# Pressure required for a specified minimum direct gap in Sr2ZrHfO6 (Fm-3m)

This memo records a search for the pressure at which Sr2ZrHfO6 (Fm-3m) has a minimum direct gap of 3.539 eV, within 0.007 eV, using PBEsol in SIESTA 5.4.2. Only the settings 0, 5, 10 and 15 GPa can be run.

At 0 GPa, the first result is 3.399 eV. The extreme setting used first gave a value below the target, so the search continues on one side only, with 5 GPa. The result is 3.452 eV. By a linear estimate, the target lies at about 13.2 GPa. Running at the nearest available setting, 15 GPa, gives 3.537 eV. This satisfies the tolerance, so no further runs are needed. Total: three runs.